Which of 9 crystals of space group P-4m2 that contain cobalt has an elastic constant C12 of 153.94 GPa, within 2.00 GPa? The elastic constant C12 is calculated with MACE-MPA-0 in MACE, one candidate at a time.

Here is the mean nearest-neighbour distance for each candidate, taken from earlier calculations.

```
candidate    mean nearest-neighbour distance (Å)
Mn2Co3Ni3                                   2.51
Mn2Co3Pt3                                   2.62
TiCo3Rh3Mo                                  2.62
Mg2Co3Pd3C2                                 2.11
Fe3Co2Pt7                                   2.69
Mn2Co3Pd3                                   2.59
Co3Pd3PtW                                   2.61
FeCo3Cu3Mo                                  2.53
TiTa3Co8                                    2.50
```

Among crystals of space group P-4m2 that contain cobalt, a larger mean nearest-neighbour distance has mostly gone with a higher elastic constant C12 in earlier results. That is used here to pick candidates.

1. First up is TiCo3Rh3Mo, which gives 179.24 GPa.
2. Above target. Next is TiTa3Co8, chosen for its smaller mean nearest-neighbour distance (2.50 Å), and it gives 159.91 GPa.
3. That is too high, so a crystal with a smaller mean nearest-neighbour distance is next: Mg2Co3Pd3C2, whose mean nearest-neighbour distance is 2.11 Å. It gives 87.78 GPa.

The search ends without a match. Based on the results so far and the rule guiding the search, the wanted crystal should have a mean nearest-neighbour distance between 2.11 Å and 2.50 Å, but none of the untried candidates falls in that range. The closest result was TiTa3Co8's, at 159.91 GPa. This took three runs in total.